For YGaIn2N4 (Pm), the strain along [001] under uniaxial stress that gives a band gap of 1.72 eV, within 0.01 eV, is sought with HSE06@PBE calculations in GPAW. Structural relaxation used a different method, r2SCAN. Runs can be made at -2, -1, 0, +1 and +2 % and at no other settings.

Starting at 0 % gives 1.65 eV.

This is below the target. To find the direction, a second run follows at +1 %, giving 1.61 eV.

On a straight line through the last two points, the target lies at about -1.8 %. A run at the nearest setting, -2 %, gives 1.71 eV.

The result lies within tolerance, and the search is complete after three runs.